This page follows a search among 9 crystals of space group Pm for a mean nearest-neighbour distance of 1.9201 Å, within 0.0300 Å. Each candidate gets its own MACE-MPA-0+D3(BJ) calculation in MACE 0.3.16. The table lists the mean atomic mass of each candidate, which is already known.

| candidate | mean atomic mass (u) |
|---|---|
| GeSnSe2S2 | 68.90 |
| Cd8TeSe3S4 | 87.00 |
| W3MoTe2Se2S4 | 99.07 |
| MgZn2CdSe4 | 72.92 |
| ZrZnAl2N4 | 33.32 |
| Ga2In6Te3Se5 | 100.38 |
| BiSb3Te2Se4 | 114.53 |
| In4Se3S | 91.03 |
| Si2Ge3SnN8 | 36.06 |

Earlier results for crystals of space group Pm suggest a rule of thumb. If the mean atomic mass is higher, the mean nearest-neighbour distance is mostly larger as well, and this steers the search.

We begin with GeSnSe2S2 and obtain a mean nearest-neighbour distance of 2.5119 Å. We need a lower result, so we take ZrZnAl2N4, with a lower mean atomic mass of 33.32 u. The calculation gives 1.9255 Å. This is the crystal we look for, and no further candidates are needed.